## Volume per atom across crystals of space group Fm-3m: search for a target value

Which of 11 crystals of space group Fm-3m has a volume per atom of 19.279 Å³, within 1.000 Å³? We calculate the volume per atom for one candidate at a time with LAK in VASP. We already know the mean atomic mass of each candidate. The values follow.

```
candidate	mean atomic mass (u)
Sr2LuFeO6	50.20
Sr2AlBiO6	50.72
Cs2NaYCl6	59.04
RbK2SbCl6	49.81
Cs2AgSbCl6	70.81
Sr2YFeO6	41.60
Cs2AgSbI6	125.69
Cs2AgSbBr6	97.49
Sr2ZrFeO6	41.83
Cs2SiF6	45.32
Ca2TiPbO6	43.12
```

The choice follows a trend in earlier results for crystals of space group Fm-3m: where the mean atomic mass is higher, the volume per atom is mostly larger as well.

The search begins with RbK2SbCl6. Its volume per atom comes out at 36.706 Å³. The result lies above the target. We move to a lower mean atomic mass and take Sr2YFeO6 (41.60 u), which yields 13.339 Å³. The last two results suggest, by a linear estimate, a mean atomic mass of about 43.69 u, so the next candidate is Ca2TiPbO6 (43.12 u). Its result is 13.376 Å³. To bring the result up toward the target, we choose a higher mean atomic mass: Cs2SiF6 with 45.32 u, giving 18.987 Å³. The search therefore ends with this crystal as the one sought.